Problem: at which biaxial strain in the (0001) plane does the basal-plane lattice thermal conductivity at 300 K of MgCO3 (R-3c) reach 19.23 W/(m K), within 0.10 W/(m K)? Calculations with PET-MAD-S 1.6+D3(BJ) in UPET 0.3.1 answer this. The set of settings for which results can be obtained is limited to -1, -0.5, 0, +0.5 and +1 %.

The first run, at 0 %, gives 17.84 W/(m K).

The value is too low, and the direction is not yet known. A second run at +1 % gives 16.52 W/(m K).

The linear estimate from the last two runs is about -1.05 %. The next run is at the nearest setting, -1 %, and gives 19.18 W/(m K).

This meets the target 19.23 W/(m K) within the tolerance. The search ends, having taken three runs.